**Tuning the volume per atom of Mg3AsP (Cmme) by strain along [001] under uniaxial stress**

To establish the strain along [001] under uniaxial stress at which the volume per atom of Mg3AsP (Cmme) equaled 22.36 Å³ to within 0.03 Å³, a series of PBEsol calculations was run in GPAW 26.7.0. Only the settings -2.4, -1.2, 0, +1.2 and +2.4 % were available for the calculations.

The search began at -2.4 %, which gave 22.08 Å³. The value obtained so far was too low. Since stretching a crystal usually gives it more volume, the search moved to -1.2 %, which gave 22.22 Å³.

A linear estimate based on the last two runs gave about 0.0 %, and the next calculation was made at the nearest setting, 0 %. It gave 22.36 Å³. This value fell within the tolerance, so the search was concluded after three runs.